For SiO2 (P4_12_12), I searched for the share of Si replaced by Ge that gives a mean nearest-neighbour distance of 1.624 Å, within 0.006 Å. The runs used PET-OMat-S in UPET. The runs are limited to 0, 25, 50, 75 and 100 %.

I started at 50 %. That gives 1.655 Å. This is too high. I needed a second point to see the direction. At 0 % I get 1.625 Å. At 0 % I get 1.625 Å, which is within tolerance. That ends the search after two runs.